### A formation energy target and a screen of crystals of space group P2/m

Here the task is to pick, out of 14 crystals of space group P2/m, one whose formation energy is −1.744 eV/atom, within 0.100 eV/atom. Each candidate is run separately with PBEsol in the unnamed code.

Earlier calculations give the mean nearest-neighbour distance of every candidate, listed below.

```
candidate	mean nearest-neighbour distance (Å)
TiZnTe4	2.71
BeSnPb2Te4	2.93
TiW3O8	1.96
MgCoPt2O4	1.91
TaNb2Re	2.74
HfW2MoO8	1.97
TaNb2In	2.77
CrMoC2S2	2.03
Sc4AlGa2InN8	2.13
FeNiP4	2.21
MgCo3O4	2.06
HgSnPb2S4	2.83
AlGaCu2O4	1.87
La2Mn3Ir3Ge4	2.59
```

To pick the next candidate, it helps that earlier results for crystals of space group P2/m show the formation energy mostly rising with the mean nearest-neighbour distance: a larger mean nearest-neighbour distance tends to mean a higher formation energy.

A first run on MgCo3O4 yields −1.167 eV/atom. Too high. Moving to a smaller mean nearest-neighbour distance, the next candidate is AlGaCu2O4 at 1.87 Å, giving −1.738 eV/atom. It falls within the tolerance, so the crystal has been found.